# Change in volume per atom of point defects in crystals that contain oxygen: screening for a target value

Task: among 11 point defects in crystals that contain oxygen, find one with a change in volume per atom of -3.239 % ± 0.100 %. Candidates are calculated one by one with PBEsol in VASP. For reference, the distance to the site's neighbours of each candidate, known from previous calculations, is tabulated here.

| candidate | crystal structure | defect | mean distance to neighbours (Å) |
|---|---|---|---|
| Zr2HfTiO8 | I-4 | Sb-doped, cell of 48 atoms | 2.026 |
| ReWO6 | P4/mmm | 4.17% Cl | 2.376 |
| Cu7AgO4 | P2/m | Cl-doped, cell of 24 atoms | 2.403 |
| Ag5Pb2O6 | P-31m | 25% As | 1.883 |
| MgCdSn2O6 | R3 | Au-doped, cell of 40 atoms | 2.297 |
| LiAsO3 | R-3 | F-doped, cell of 40 atoms | 2.010 |
| LaAlO3 | R-3c | Pd-doped, cell of 40 atoms | 2.043 |
| AlGaAg2O4 | P-3m1 | Ge-doped, cell of 32 atoms | 1.931 |
| MgWO4 | P2/c | Te-doped, cell of 24 atoms | 1.951 |
| MgZn3O4 | Pm | 12.5% N | 1.964 |
| Cs2O | R-3m | 14.3% F, +2% biaxial strain in the (0001) plane | 2.955 |

The selection was guided by earlier results for point defects in crystals that contain oxygen, according to which those with a larger distance to the site's neighbours mostly have a larger change in volume per atom. Cs2O with 14.3% F is calculated first: 28.058 %. Above target, hence a candidate with a smaller distance to the site's neighbours: Ag5Pb2O6 with 25% As (distance to the site's neighbours 1.883 Å) gives -3.279 %. With this result the search ends, since this crystal is the one being looked for.